Sought: one of 12 crystals of space group P2_1/m with a density of 8.440 g/cm³, within 0.200 g/cm³. Candidates are calculated one at a time with PET-OMat-S+D3(BJ) in UPET 0.3.1. The following table gives the known mean atomic mass of each candidate.

| candidate | mean atomic mass (u) |
|---|---|
| InBiSe3 | 112.14 |
| Ge2SnN4 | 45.71 |
| Mo2SeS3 | 61.18 |
| Sb4SeS5 | 72.63 |
| BaCSNCl | 46.17 |
| W2TeSe3 | 122.03 |
| BiSbSe2I2 | 123.75 |
| Ge2SiN4 | 32.77 |
| WMoSe3S | 91.46 |
| ZrHfO4 | 55.62 |
| Hg2SeS | 128.05 |
| Sc3AlN4 | 27.23 |

For crystals of space group P2_1/m, earlier results link a higher mean atomic mass to a higher density in most cases. The choice follows this rule.

The search starts with BaCSNCl, which gives 3.305 g/cm³.

The value falls short of the target, so the next candidate has a higher mean atomic mass. Hg2SeS, at 128.05 u, gives 8.356 g/cm³.

This is within the tolerance, and the search stops at this crystal after two runs.